For CaC2 (I4/mmm), the density depends on biaxial strain in the (001) plane. The aim is a value of 2.11 g/cm³, within 0.01 g/cm³. The calculations are done with PBEsol in VASP 6.6.1. The settings at which a calculation may be performed are restricted to 0, +1.5, +3 and +4.5 %.

A first calculation at 0 % gives 2.29 g/cm³.
So far the result was too high. It is known that stretching a crystal usually lowers its density. That pointed to +3 % as the next setting. The run gave 2.17 g/cm³.
A linear estimate puts the target near +4.5 %. The nearest setting available is +4.5 %. There the result is 2.11 g/cm³.
This result is within the tolerance. In total the search used three runs.